Crystals that contain tellurium screened for a given maximum atomic spin moment

A maximum atomic spin moment of 3.620 μB, within 0.050 μB, is looked for among 8 crystals that contain tellurium. Candidates are calculated singly with r2SCAN in GPAW.

The density of states near the Fermi level of each candidate, known from earlier calculations, is listed in the table below.

\begin{tabular}{lr}
\hline
candidate & DOS within 0.2 eV of the Fermi level (states/eV per atom) \\
\hline
FeTe (rock salt) & 2.254 \\
FePdTe2 (P-3m1) & 0.615 \\
CrTe (NiAs type) & 0.382 \\
MnCu2SnTe4 (I-42m) & 0.091 \\
Cr2SbTe (P-6m2) & 0.285 \\
Mn2Cd2Te3Se (P3m1) & 0.056 \\
CoCu2GeTe4 (I-42m) & 0.195 \\
MnCdTe2 (P-3m1) & 0.075 \\
\hline
\end{tabular}

The candidates were chosen with the help of a trend seen in earlier results for crystals that contain tellurium: where the density of states near the Fermi level is higher, the maximum atomic spin moment is mostly smaller. The first candidate is FePdTe2, for which 3.001 μB is obtained. The value lies below the target, and a candidate with a lower density of states near the Fermi level is taken: Mn2Cd2Te3Se (0.056 states/eV per atom), which gives 4.336 μB. Fitting a straight line to the last two results gives a density of states near the Fermi level of about 0.356 states/eV per atom. So CrTe is next, at 0.382 states/eV per atom. Its result is 3.597 μB. The target of 3.620 μB is met within the tolerance, so this crystal is the one that was looked for.